Among 8 crystals of space group P4/mmm that contain cobalt, one with a Fermi velocity of 2.1 ×10⁵ m/s is wanted. Results within 0.1 ×10⁵ m/s count as a match. The Fermi velocity comes from WC calculations in SIESTA, done for one candidate after another. A relaxation with PBEsol was done first. The calculations here use the resulting structures.

Each candidate has a known mean atomic mass. These values are given below.

| candidate | mean atomic mass (u) |
|---|---|
| Co2Pd | 74.76 |
| Co2NiRu | 69.41 |
| Co2RhW | 101.15 |
| Co2Cu | 60.47 |
| TaCo2Rh | 100.43 |
| Co2Ag | 75.25 |
| MnFe2Co | 56.39 |
| Fe2CoNi | 57.33 |

Earlier results for crystals of space group P4/mmm that contain cobalt show a trend. Those with a higher mean atomic mass mostly have a higher Fermi velocity. We use this to guide the choice.

1. First, Fe2CoNi is calculated. The result is 2.4 ×10⁵ m/s.
2. The last result is above the target. So I looked for a lower mean atomic mass. MnFe2Co has a mean atomic mass of 56.39 u and gives 2.1 ×10⁵ m/s.

The result lies within the tolerance. This crystal is the answer, found after two runs.